Finding the share of Mn replaced by Fe at which MnCoP (Pnma) reaches a given volume per atom

The task is to determine at which share of Mn replaced by Fe the volume per atom of MnCoP (Pnma) comes to 10.463 Å³ within 0.020 Å³. Each run is a PBEsol calculation in VASP 6.6.1. Runs are available only at 0, 25, 50, 75 and 100 %, and no intermediate settings may be used.

Our first run is made at 0 %, and it gives 10.830 Å³. With the first setting taken from one end of the range, the value it gives is too high, and so the search can only continue in one direction. Moving on to 50 %, we obtain 10.656 Å³. The last step went the right way but not far enough, so we continue further to 75 %. This gives 10.553 Å³. Drawing a straight line through the last two results, we expect the target near 97 %. We therefore run at 100 %, the closest setting available, and obtain 10.464 Å³. Since this is close enough to the target of 10.463 Å³, no further runs are needed.